I want the lattice parameter b of MgCdSeS (Pmm2) to come to 4.2518 Å, within 0.0080 Å, and I search for the share of Se replaced by Te that achieves this with PBEsol calculations in the unnamed plane-wave code. Keep in mind that the calculations cover just 0, 25, 50, 75 and 100 %. Values in between were not computed.

At 0 %, the first result is 4.1699 Å. Too low on the first run, at a setting that cannot be pushed further: so the remaining candidates all lie on one side. The next run uses 25 % and gives 4.2116 Å. The linear estimate from the last two runs is about 49 %. I use 50 %, the nearest available setting, which gives 4.2536 Å. That is close enough to 4.2518 Å, and the search ends.

The following table gathers the runs described above, listed in the order I ran them.

<table>
<tr><th>share replaced (%)</th><th>b (Å)</th></tr>
<tr><td>0</td><td>4.1699</td></tr>
<tr><td>25</td><td>4.2116</td></tr>
<tr><td>50</td><td>4.2536</td></tr>
</table>